**Finding the pressure that gives SbAsTe2Se (C2) a chosen lattice parameter a**

The question here is at which pressure the lattice parameter a of SbAsTe2Se (C2) reaches 9.90 Å, within 0.02 Å. I answered it with PBEsol calculations in VASP. We were limited to runs at 0, 1, 2, 3 and 4 GPa.

At 0 GPa, the first run gives 10.28 Å. So far the result is too high. Since pressure usually shortens the lattice parameters, the next setting should be 1 GPa. The run with 1 GPa gives 10.21 Å. The value moved toward the target, but it did not reach it. So I went further, to 2 GPa. The result is 10.10 Å. A straight line through the last two runs reaches the target at about 3.8 GPa. The nearest available setting is 4 GPa. It gives 9.91 Å. The target of 9.90 Å is met within the tolerance. The search took four runs.